**Looking through crystals that contain oxygen for a given band gap**

Among 11 crystals that contain oxygen, I searched for one with a band gap of 1.650 eV, to within 0.200 eV, calculating candidates one by one with r2SCAN in VASP 6.6.1. I used structures relaxed with PBEsol as input for these calculations.

The mean atomic mass is already known for every candidate and is listed below.

```
candidate          structure  mean atomic mass (u)
Ba2SrSn3O9              Cmmm                 57.49
BaY2NiO5                Immm                 50.43
BaSrNiSbO6             F-43m                 50.14
K3Nb3B2O12              P31m                 30.48
Y2TaNbO8               P-4m2                 48.30
MgO                 P6_3/mmc                 20.15
TiSn3O6               P4/mmm                 50.00
KLiBi2O6                  R3                 56.00
Al2FeRuO6                 R3                 30.69
BaMoO3      cubic perovskite                 56.26
SiO2                P4_32_12                 20.03
```

I rely on a trend seen in earlier results for crystals that contain oxygen: those with a higher mean atomic mass mostly have a smaller band gap.

The first candidate is KLiBi2O6, and its band gap comes out as 0.453 eV.

Too low, so I move to a lower mean atomic mass and pick Y2TaNbO8 (48.30 u). The result is 2.364 eV.

Drawing a straight line through the two most recent results, the target corresponds to a mean atomic mass of roughly 51.18 u. Of the candidates left, BaY2NiO5 (50.43 u) is nearest, and its result is 1.420 eV.

To bring the value up I go to a lower mean atomic mass: TiSn3O6 at 50.00 u gives 1.548 eV.

That matches the target of 1.650 eV, so the search ends here after four runs.